The question here is which of 12 crystals that contain silicon has a volume per atom of 14.20 Å³, to within 0.60 Å³. We calculate the volume per atom for one candidate at a time with PET-MAD-S 1.6 in UPET 0.3.1. The table below gives the mean atomic mass of each candidate, which is already known.

| candidate | structure | mean atomic mass (u) |
|---|---|---|
| GeSiC2 | P3m1 | 31.18 |
| WSiGe2O8 | Cmm2 | 40.43 |
| Si5Ge8Sn3 | Pmm2 | 67.35 |
| HgSiBi2 | P3m1 | 161.66 |
| Si2Ge | Imma | 42.93 |
| Ta2Mo2Si7Ge | P4mm | 68.59 |
| LaCo2Si2 | I4/mmm | 62.59 |
| TiNbSi3Ge | C222 | 49.61 |
| Si7SnC8 | Pm | 25.71 |
| Zr2TiVSi4 | Pmmm | 49.20 |
| ZrPt3Si2Ge2 | Pm | 109.74 |
| Si3GeSn2 | P3m1 | 65.72 |

Among crystals that contain silicon, a higher mean atomic mass has mostly gone with a larger volume per atom in earlier results. We use this to choose the next candidate.

The first candidate is Si5Ge8Sn3, and its volume per atom comes out as 23.98 Å³. Since the value is too high, a crystal with a lower mean atomic mass comes next. That is Si7SnC8, at 25.71 u, and it yields 11.04 Å³. From a straight line through the last two results, the mean atomic mass we want is about 35.88 u. The nearest remaining candidate is WSiGe2O8 (40.43 u), giving 9.54 Å³. For WSiGe2O8, the result moves away from the target, which the rule of thumb did not lead us to expect. Other factors besides the mean atomic mass must play a part, so the search goes on. Since the value is too low, a crystal with a higher mean atomic mass comes next. That is LaCo2Si2, at 62.59 u, and it yields 15.97 Å³. The last two results, taken on a straight line, reach the target at a mean atomic mass of approximately 56.49 u. The candidate closest to this value is TiNbSi3Ge (49.61 u), for which the result is 14.62 Å³. This is the crystal we were looking for, so the search ends here.